**Biaxial strain in the (0001) plane required for a target mean nearest-neighbour distance in AlB5N6 (R32)**

This section finds, by PBE+D3(BJ) calculations in VASP, the biaxial strain in the (0001) plane at which the mean nearest-neighbour distance of AlB5N6 (R32) comes within 0.0030 Å of 1.4945 Å. Calculations are available only at -2, -1, 0, +1 and +2 %.

Starting at 0 %, the value obtained is 1.4867 Å.

The result is too low. The next setting, +1 %, was taken on the side indicated by the fact that stretching a crystal usually moves its atoms apart. It gave 1.5016 Å. The target 1.4945 Å lies between the results for 0 % and +1 %, which are adjacent settings. Neither is within the tolerance. Of the two, +1 % is closer (1.5016 Å). A straight line between them gives about +0.5 % for the target.